### The density of states near the Fermi level across crystals that contain aluminium and the search for a match

The question here is which of 11 crystals that contain aluminium has a density of states near the Fermi level of 0.66 states/eV per atom to within 0.05 states/eV per atom. We calculate the density of states near the Fermi level candidate by candidate with optB88-vdW, using SIESTA. We used structures that had previously been relaxed with PBEsol. The mean atomic mass is already known for every candidate and is listed below.

```
candidate          mean atomic mass (u)
CaAl2Si2 (P-3m1)                     30
TaNbAl6 (P-6m2)                      54
AlNi2PtIr4 (R-3m)                   139
Al2CuB6 (C2/m)                       20
AlInO2 (R-3m)                        43
AlCo4Ni2Pt (R-3m)                    72
Al2CoNi3 (P4mm)                      48
AlPd (CsCl type)                     67
Al2CoPt3 (P4mm)                     116
Al4NiPtIr2 (Pm)                      93
Al4Co (I4/m)                         33
```

In earlier results for crystals that contain aluminium, candidates with a higher mean atomic mass mostly also had a higher density of states near the Fermi level, so we let the mean atomic mass steer the search. The first candidate is AlInO2, with a density of states near the Fermi level of 0.11 states/eV per atom. The value lies below the target, so we move to Al4NiPtIr2, whose higher mean atomic mass of 93 u should help. It gives 0.44 states/eV per atom. The last two results, joined by a straight line, suggest a mean atomic mass of about 126 u. Among the remaining crystals, Al2CoPt3 with 116 u is closest. Its result is 0.68 states/eV per atom. This meets the target of 0.66 states/eV per atom within the tolerance, so the search ends with this crystal.